The density of B3AsP2 (Pmm2) as a function of pressure

The question is this. At which pressure does the density of B3AsP2 (Pmm2) reach 3.790 g/cm³, within 0.020 g/cm³? We answer it with calculations using GFN1-xTB in tblite. Not every setting can be computed. The runs are limited to 0, 4, 8 and 16 GPa.

The search begins at 16 GPa, and this run gives 4.128 g/cm³. Here the result is too high. Since pressure raises the density, we can tell where to look rather than guess. The next run uses 8 GPa, and it yields 3.975 g/cm³.

Drawing a straight line through the last two results, we expect the target near −1.7 GPa. We run at 0 GPa, the closest setting available, and obtain 3.798 g/cm³. This meets the target of 3.790 g/cm³ within the tolerance. The search took three runs.

For reference, all of these runs are collected in the table that follows. They appear in the order in which they were carried out.

| pressure (GPa) | density (g/cm³) |
|---|---|
| 16 | 4.128 |
| 8 | 3.975 |
| 0 | 3.798 |